The aim is to find, among 9 crystals of three elements, one with a mean nearest-neighbour distance of 1.974 Å to within 0.020 Å. Each candidate was calculated in turn with PBEsol in VASP 6.6.1.

For all candidates the mean atomic mass is already available:

```
candidate,structure,mean atomic mass (u)
Hf2TaN3,Cm,97
Zr2Pb3Se7,I4/mmm,113
B5As2P3,Imm2,30
BaPbO3,Imma,79
Al2CoAg,P3m1,55
BeGeP2,P3m1,36
Rb3CrCl6,I4/mmm,52
Ti2CO,R-3m,31
Al2NiPt,P4/mmm,77
```

Among earlier results for crystals of three elements, those with a higher mean atomic mass mostly have a larger mean nearest-neighbour distance, which guides the choice here. For BaPbO3, the first candidate, the mean nearest-neighbour distance is 2.278 Å. Too high. A lower mean atomic mass should help, so Rb3CrCl6 (52 u) comes next, giving 2.580 Å. The result for Rb3CrCl6 moved away from the target, against the rule of thumb, so the mean atomic mass is not all that counts. The search continues. To bring the value down toward the target, a lower mean atomic mass was tried: B5As2P3, at 30 u, which gave 1.970 Å. This crystal matches the target of 1.974 Å, and the search stops.